The exercise asked which of 11 crystals that contain palladium had a maximum zone-centre phonon frequency without LO shift of 237.4 cm⁻¹, within 10.0 cm⁻¹. The maximum zone-centre phonon frequency without LO shift was calculated with PBEsol in the unnamed code, one candidate at a time. Each candidate's volume per atom had been calculated earlier. The values were as follows.

```
candidate	structure	volume per atom (Å³)
BaPdSiGe2	I4mm	20.43
Na2PdC2	P-3m1	17.91
Al5Pd	I4/mcm	16.71
GaAuPd2Sn	P3m1	18.05
InAuPd	half-Heusler	20.34
Ti2Pd	I4/mmm	15.55
AgPdSn2	P-3m1	21.00
PdGe	Pnma	15.82
AgAuPdSn2	P3m1	20.10
NiCuPd2Sn4	C2/m	18.60
NiPd3Si8	Pm-3m	15.15
```

Earlier data on crystals that contain palladium showed a larger volume per atom mostly paired with a lower maximum zone-centre phonon frequency without LO shift. The next candidate was chosen with this in mind.

1. The search started with Ti2Pd. Its maximum zone-centre phonon frequency without LO shift was 315.2 cm⁻¹.
2. The last value exceeded the target, so PdGe, with its larger volume per atom of 15.82 Å³, was calculated next, giving 240.8 cm⁻¹.

This crystal met the target within the tolerance, and the search ended after two runs.